Search among 10 films that contain indium for a surface energy of 1.03 J/m² (tolerance 0.04 J/m²). Each candidate run separately, r2SCAN in VASP. From earlier calculations, mean nearest-neighbour distance is already available for each candidate:

| candidate | crystal structure | film | mean nearest-neighbour distance (Å) |
|---|---|---|---|
| GaIn2SbAs2(010) | Imm2 | 19.3 Å | 2.5568 |
| AlInAsP(100) | Pmn2_1 | 8.2 Å | 2.4114 |
| ScAl2InN4(11-20) | P3m1 | 6.6 Å | 1.8916 |
| Al2GaIn2P5(11-20) | R3m | 8.0 Å | 2.3719 |
| In3SbAsP(010) | Imm2 | 8.9 Å | 2.6212 |
| InCd2CuS4(100) | I-42m | 11.3 Å | 2.3886 |
| GaInN2(11-20) | R-3m | 6.3 Å | 2.0095 |
| In2Au(110) | antifluorite | 4.6 Å | 2.8444 |
| YSc2AlInN5(010) | Imm2 | 6.9 Å | 2.1896 |
| In3SbAs2(100) | I-4m2 | 6.6 Å | 2.6798 |

Earlier results for films that contain indium show that a larger mean nearest-neighbour distance mostly goes with a lower surface energy. This guides the choice of candidates here. ScAl2InN4(11-20) first. Result 1.54 J/m². Above target. The next candidate, Al2GaIn2P5(11-20), has a larger mean nearest-neighbour distance of 2.3719 Å and returns 0.81 J/m². Linear estimate puts the mean nearest-neighbour distance at about 2.2272 Å, so YSc2AlInN5(010) (2.1896 Å) is next. It gives 1.05 J/m². This crystal fits. No further candidates checked.